The task: find the shear strain between [100] and [001] at which Ti3C2F (P-4m2) has a mean nearest-neighbour distance of 2.180 Å, within 0.001 Å. We calculate with r2SCAN in the unnamed plane-wave code. We treat the settings as a discrete list: 0, +1.12, +2.25 and +3.38 %. A run at any value outside this list is not possible.

At 0 %, our first run yields 2.188 Å. Our first choice is the setting at one end of the range, and the result is too high. Only one side is left to search. We continue with +2.25 %, which gives 2.171 Å.

If we draw a straight line through the last two results, it hits the target near +1.1 %. At +1.12 %, the nearest setting, we obtain 2.180 Å. The result matches 2.180 Å within the tolerance, which ends the search.

All runs from the steps above appear below, listed in the order we made them.

```
strain (%)  mean nearest-neighbour distance (Å)
0                                         2.188
2.25                                      2.171
1.12                                      2.180
```